### Which of the germanium vacancies in crystals that contain germanium reaches the wanted defect formation energy?

We search 12 germanium vacancies in crystals that contain germanium for one with a defect formation energy of 0.63 eV, within 0.10 eV, and calculate each candidate in turn with SevenNet-0 in SevenNet 0.13.0. We start from the maximum shift of a host atom of each candidate, which earlier calculations provide. These values appear in the table below.

| candidate | crystal structure | defect | max. shift of a host atom (Å) |
|---|---|---|---|
| GeBi2Te4 | – | Ge vacancy, sheet, cell of 27 atoms | 0.27 |
| MoSiGe | I4mm | Ge vacancy, cell of 26 atoms | 0.22 |
| Ge4SnC3 | P3m1 | Ge vacancy (site 4 of 4), cell of 31 atoms | 0.67 |
| Si3Ge | R3 | Ge vacancy (site 2 of 3), cell of 23 atoms | 0.31 |
| Si13Ge3 | Cm | Ge vacancy (site 1 of 3), cell of 31 atoms | 0.33 |
| Si9Ge5 | C2 | Ge vacancy (site 1 of 3), cell of 27 atoms | 0.36 |
| Mg2SiGeO6 | R3 | Ge vacancy, cell of 39 atoms | 0.27 |
| Nb3Ge | Pm-3n | Ge vacancy, cell of 31 atoms | 0.05 |
| Si2Ge3Sn | I-4m2 | Ge vacancy (next to 4 Si), cell of 53 atoms | 0.39 |
| Si3Ge2SnC2 | P3m1 | Ge vacancy (site 2 of 2), cell of 31 atoms | 0.47 |
| Ge3Sn | P6_3mc | Ge vacancy (next to 1 Ge and 3 Sn), cell of 31 atoms | 0.40 |
| SiGe7Sn2 | Cm | Ge vacancy (site 7 of 7), cell of 29 atoms | 0.36 |

For germanium vacancies in crystals that contain germanium, earlier results link a larger maximum shift of a host atom to a lower defect formation energy in most cases, and we pick candidates accordingly. Our first calculation, for the Ge vacancy in GeBi2Te4, yields 0.74 eV. Since the value is too high, we try the Ge vacancy in Si3Ge, which has a larger maximum shift of a host atom (0.31 Å). It gives 2.24 eV. For the Ge vacancy in Si3Ge, the value goes the wrong way, which shows that the maximum shift of a host atom is not all that counts. We need a lower result, so we take the Ge vacancy in Ge3Sn, with a larger maximum shift of a host atom of 0.40 Å. The calculation gives 0.69 eV. This is the crystal we look for, and no further candidates are needed.